To find the pressure at which Sr2MnFeO6 (Fm-3m) has a maximum atomic spin moment of 2.86 μB (within 0.01 μB), calculations were run with PBE using Quantum ESPRESSO 7.5. Calculations exist at 0, 2.5, 5 and 7.5 GPa. Settings in between were not run.

The first run, at 0 GPa, gives 2.90 μB.

The first run used a setting at one end of the available range, and its value came out too high. Only settings on one side of it remain, so the next run uses 2.5 GPa. It gives 2.86 μB. That meets the target: at 2.5 GPa, the result is 2.86 μB. The search took two runs.